To identify which of 13 films with (010) faces has a net spin moment per atom of 0.30 μB within 0.05 μB, we calculate the candidates one at a time with PBE in Quantum ESPRESSO 7.5. We collect the density of states near the Fermi level of the candidates, taken from earlier calculations, in the following table.

```
candidate        crystal structure                     film  DOS within 0.2 eV of the Fermi level (states/eV per atom)
MgCu2O3(010)                  Pmmn                   19.0 Å                                                        0.4
Co3NiCu(010)                  Imm2                    5.3 Å                                                        1.2
CrNiTe2(010)                  Imm2                    5.7 Å                                                        0.8
AlCo(010)                     C2/m                    5.8 Å                                                        1.0
TiRuO4(010)                   Cmmm                    6.7 Å                                                        0.5
Ti4GaSi2Ge(010)                  –  10 Å, Ge at the surface                                                        0.8
HfTi2TaSi4(010)                  –  10 Å, Ta at the surface                                                        0.7
Ti4GaCdSi2(010)                  –  10 Å, Cd at the surface                                                        0.9
Ti2Fe3Co5(010)                   –  10 Å, Ti at the surface                                                        1.0
Fe3Co5W2(010)                    –   10 Å, W at the surface                                                        1.2
TiCrO4(010)                   Cmmm                   13.0 Å                                                        0.3
Fe3Co2Ni(010)                 Cmmm                    5.8 Å                                                        1.0
Fe3Se4(010)                   C2/m                    6.8 Å                                                        0.7
```

In earlier results for films with (010) faces, the net spin moment per atom is mostly larger where the density of states near the Fermi level is higher. This guides which candidate we examine next. For Co3NiCu(010), the first candidate, we obtain a net spin moment per atom of 1.25 μB. This is too high, so we turn to a crystal with a lower density of states near the Fermi level: CrNiTe2(010), with 0.8 states/eV per atom, gives 0.93 μB. The value exceeds the target, and we choose TiRuO4(010), whose density of states near the Fermi level is lower at 0.5 states/eV per atom. It gives 0.30 μB. The result identifies this crystal as the one sought.